## Control of the lattice parameter a of Ba3HfTi2O9 (P-3m1) by the share of Ba replaced by Sr

Calculations with SevenNet-l3i5 in SevenNet 0.13.0 are used to find the share of Ba replaced by Sr that brings the lattice parameter a of Ba3HfTi2O9 (P-3m1) to 5.782 Å, within 0.006 Å. Calculations are available only at the following settings: 0, 33.3, 66.7 and 100 %.

The first run, at 100 %, gives 5.665 Å.

Because the first setting lay at the limit of the range and the value came out too low, only one side is left to search. The run at 66.7 % gives 5.709 Å.

A straight line through the last two runs reaches the target at about 11 %. The nearest available setting, 0 %, gives 5.782 Å.

The target of 5.782 Å is thus met within the tolerance, and the search stops here.